Among 8 crystals of three elements, I looked for one with a band gap of 1.0 eV within 0.1 eV, calculating the band gap with PBEsol+D3 in PySCF for one candidate at a time. For the geometries, I used structures relaxed beforehand with a different method, PBE. For all candidates the mean atomic mass is available beforehand. I list it in the following table.

| candidate | mean atomic mass (u) |
|---|---|
| Al3As2P (P3m1) | 43.63 |
| CdHg3Te4 (P-43m) | 153.07 |
| AlGa3P4 (P-43m) | 45.01 |
| ZnSnCl6 (R-3) | 49.60 |
| ZnSiCl6 (R-3) | 38.27 |
| Al6SbAs5 (P3m1) | 54.86 |
| Cs5AgSe3 (P-62m) | 112.15 |
| AlCuTe2 (I-42d) | 86.43 |

I chose candidates using a trend seen in earlier results for crystals of three elements: those with a higher mean atomic mass mostly have a smaller band gap. The first candidate was Cs5AgSe3, for which I obtained a band gap of 0.8 eV. The value falls short of the target. I therefore chose a candidate with a lower mean atomic mass, namely AlCuTe2 (86.43 u), and obtained 1.0 eV. With 1.0 eV, AlCuTe2 lies within the tolerance of the target. The search took two runs.